Our task is to find, among 10 crystals of space group P3m1, a crystal with a minimum optical phonon frequency of 27.0 cm⁻¹, within 5.0 cm⁻¹. Each candidate is calculated in turn with PET-OMat-S, using UPET.

Before starting, we list the bulk modulus of each candidate, which is known from earlier calculations.

```
candidate   bulk modulus (GPa)
GaB2PN2                  180.8
Mg2ZnCdTe4                35.8
Cd3HgSeS3                 50.3
Cu2Ag7Sn3                 73.3
InAuTe2                   34.2
MgMnO2                   106.8
Ti2WSiC4                 180.5
ZrHfTi2Cr8               182.5
MgCuTe2                   39.9
NbMo2CN2                 329.6
```

Among crystals of space group P3m1, a higher bulk modulus has mostly gone together with a higher minimum optical phonon frequency in earlier results. We use this trend to decide which candidate to try next.

We start with GaB2PN2, whose minimum optical phonon frequency comes out as 108.6 cm⁻¹. This is too high, so a crystal with a lower bulk modulus is chosen next: InAuTe2, with a bulk modulus of 34.2 GPa. It gives 21.5 cm⁻¹. A linear estimate from the last two results places the target near a bulk modulus of 43.5 GPa. Among those left, MgCuTe2 comes closest with 39.9 GPa, and the calculation gives 15.0 cm⁻¹. Contrary to the rule of thumb, MgCuTe2 took us further from the target, which shows that the bulk modulus does not decide everything. The search goes on. To raise the result, a candidate with a higher bulk modulus is selected: Cd3HgSeS3 (50.3 GPa), giving 26.2 cm⁻¹. The result lies close enough to the target of 27.0 cm⁻¹, and this crystal is therefore the one sought.